Using PBEsol in Quantum ESPRESSO, we look for the biaxial strain in the (0001) plane that brings the mean nearest-neighbour distance of InN (wurtzite) to 2.168 Å, with a tolerance of 0.001 Å. The available settings are limited to 0, +1.5, +3 and +4.5 %.

Our first try is at 0 %, which gives 2.152 Å.

Our current value is too low, and stretching a crystal usually moves its atoms apart. The search therefore moves to +1.5 %, which gives 2.168 Å. The result falls within the tolerance, so the search is finished after two runs.